# The share of Si replaced by Ge that gives Si2N2O (Cmc2_1) a chosen formation energy

For Si2N2O (Cmc2_1), the formation energy depends on share of Si replaced by Ge. The aim is a value of −0.4101 eV/atom, within 0.0600 eV/atom. The calculations are done with PBE in CP2K. The settings at which a calculation may be performed are restricted to 0, 25, 75 and 100 %.

Start at 0 %. The result is −1.6117 eV/atom. An end setting was tried first, and the value was too low. The remaining settings all lie on one side of it. Next comes 75 %, which gives −0.7389 eV/atom. Progress, but not enough. The next run goes further, to 100 %. The result is −0.4510 eV/atom. The target is met within the tolerance. That ends the search after three runs.